We want a crystal with an effective hole mass of 0.558 mₑ, give or take 0.010 mₑ, from a set of 12 crystals of space group P3m1 that contain sulfur. Each candidate gets its own PBEsol calculation in VASP.

We have the minimum direct gap for all candidates from earlier calculations. They are listed here.

```
candidate     minimum direct gap (eV)
Be2Cd4Se3S3                       0.9
Mg3Se2S                           2.6
Mg2Cd4Se3S3                       1.1
Be3HgTe2S2                        0.6
ZnPbS2                            1.5
Zn2SnS3                           0.9
Pb6Te2SeS3                        0.8
Zn2BeCd3S6                        1.4
Mg2Pb2SeS3                        1.8
Zn2Be2Te2SeS                      1.0
Zn4CdS5                           1.4
Zn6Te2SeS3                        0.3
```

The choice is guided by earlier results for crystals of space group P3m1 that contain sulfur. There, crystals with a larger minimum direct gap mostly had a larger effective hole mass.

The search opens with Mg3Se2S, whose effective hole mass is 0.575 mₑ. The result is too high. We move to Mg2Pb2SeS3, whose minimum direct gap is smaller at 1.8 eV, and get 1.142 mₑ. The result for Mg2Pb2SeS3 moved away from the target, against the rule of thumb. So the minimum direct gap is not all that counts. Since the result is too high, we turn to Zn6Te2SeS3, which has a smaller minimum direct gap (0.3 eV). It gives 0.283 mₑ. Drawing a straight line through the last two results, the target should lie near a minimum direct gap of 0.8 eV. The closest remaining candidate is Pb6Te2SeS3 (0.8 eV), which gave 0.305 mₑ. That is too low, so next is a crystal with a larger minimum direct gap. This is ZnPbS2, at 1.5 eV, and it gives 0.559 mₑ. This is the one. No further candidates are needed.